To find the biaxial strain in the (001) plane that brings the band gap of RbHgF3 (cubic perovskite) to 2.46 eV (within 0.01 eV), I ran a series of HSE06@PBE calculations in GPAW. The crystal structures come from a prior PBE relaxation. The only settings I can do runs at are 0, +1, +2 and +3 %.

At 0 % the first calculation gives 2.50 eV.

With the first run placed at one end of the range of settings and its result too high, all remaining candidates lie on a single side. Among them, +1 % comes next, and it gives 2.46 eV.

This is close enough to 2.46 eV, so no further runs were needed.